This page tracks a search for the biaxial strain in the (0001) plane that brings the mean nearest-neighbour distance of CuSe (P6_3/mmc) to 2.3913 Å within 0.0020 Å, with each run done in VASP 6.6.1 at the PBE level. Because runs can only be done at -0.75, 0, +0.75 and +1.5 %, the question has to be settled at one of these settings.

At +1.5 %, the first calculation yields 2.4157 Å. Our current value is too high. Physics points the way here: stretching a crystal usually moves its atoms apart. Following that, we moved to 0 % and obtained 2.3919 Å. With that, the result sits within the tolerance of the target, and the search closes after two runs.